This search goes through 13 crystals of space group P4/mmm that contain nitrogen until one reaches a transverse speed of sound of 3.89 km/s within 0.10 km/s. Calculations use PBEsol in the unnamed plane-wave code, one candidate at a time.

Known values of mean nearest-neighbour distance from earlier calculations are collected here for all candidates.

```
candidate    mean nearest-neighbour distance (Å)
ZrHfV2N4                                    2.16
Li5MoAs2N                                   2.21
Gd4BiSbN4                                   2.50
Sc2AlN3                                     2.12
Sc2InN3                                     2.23
ZrNbV2N4                                    2.12
ZrHf2TiC2N2                                 2.19
Li5TiAs2N                                   2.19
ZrHfN2                                      2.26
Sc2GaN3                                     2.17
Y2Sc5GaN8                                   2.21
ScTiN2                                      2.16
Zr3HfN4                                     2.26
```

The choice of candidate follows a trend seen in earlier results for crystals of space group P4/mmm that contain nitrogen: a larger mean nearest-neighbour distance mostly comes with a lower transverse speed of sound. Starting with Sc2AlN3, we obtain a transverse speed of sound of 6.34 km/s. The result is above the target. We move to a larger mean nearest-neighbour distance and try ZrHfN2 (2.26 Å), which gives 3.93 km/s. The search therefore ends here, with this crystal as the one sought.